Searching crystals with the rock-salt structure for a target elastic constant C11

This search goes through 13 crystals with the rock-salt structure one at a time, calculating the elastic constant C11 with LDA in VASP, until one reaches 288.3 GPa within 20.0 GPa. The mean nearest-neighbour distance of each candidate is already known from earlier calculations:

```
candidate  mean nearest-neighbour distance (Å)
SnS                                     2.8461
HfN                                     2.2314
LiCl                                    2.4870
ZrC                                     2.3241
TiGe                                    2.5385
HfC                                     2.2893
CaTe                                    3.1107
LaTe                                    3.1756
TiC                                     2.1327
MgS                                     2.5663
VN                                      2.0228
KH                                      2.7361
CeTe                                    3.0956
```

The choice is guided by earlier results for crystals with the rock-salt structure: in these, a larger mean nearest-neighbour distance usually comes with a lower elastic constant C11.

For KH, the first candidate, the elastic constant C11 is 39.9 GPa. Since the value falls short, we chose ZrC, with a smaller mean nearest-neighbour distance of 2.3241 Å, and obtained 522.0 GPa. From the last two runs, a linear estimate points to a mean nearest-neighbour distance of about 2.5238 Å. TiGe, with 2.5385 Å, is closest among the rest and yields 299.9 GPa. This meets the target of 288.3 GPa, so it is the crystal in question.